### Finding the pressure at which AlAgO2 (R3m) attains a chosen lattice parameter c

Using PBE in VASP, I searched for the pressure at which the calculated lattice parameter c of AlAgO2 (R3m) equals 18.1908 Å to within 0.0080 Å. Calculations can be carried out only at the following settings: 0, 1.5, 3 and 4.5 GPa.

The initial calculation at 0 GPa resulted in 18.3577 Å. It is known that pressure usually shortens the lattice parameters. As my value so far was too high, I moved to 3 GPa, where the calculation gave 18.2431 Å. A linear estimate from the last two runs places the target near 4.4 GPa. I therefore ran at 4.5 GPa, the closest setting available, and obtained 18.1908 Å. The result agrees with the target within the tolerance, and the search was complete after three runs.